**Target band gap of MgO (rock salt): scan over strain along [001] under uniaxial stress**

This search looked for the strain along [001] under uniaxial stress at which MgO (rock salt) had a band gap of 6.001 eV, within 0.006 eV. All runs used LAK in VASP. The available settings were -1.6, -0.8, 0, +0.8 and +1.6 %, and no runs were made at other values.

A first run was made at 0 %. It gave 5.946 eV.

The value was below the target. Since a single run gave no direction, we tried +1.6 % next, which gave 5.824 eV.

A linear estimate from the last two runs put the target at about -0.72 %, so we ran at -0.8 %, the closest setting available. It gave 5.982 eV.

That moved toward the target without reaching it, and we continued to -1.6 %, which gave 6.012 eV.

The results for -1.6 % and -0.8 % lay on opposite sides of 6.001 eV, and these two settings are next to each other in the list, so no further setting was left to try. Neither result was within the tolerance. The closest was -1.6 %, giving 6.012 eV, and a straight-line estimate between them came to about -1.31 %.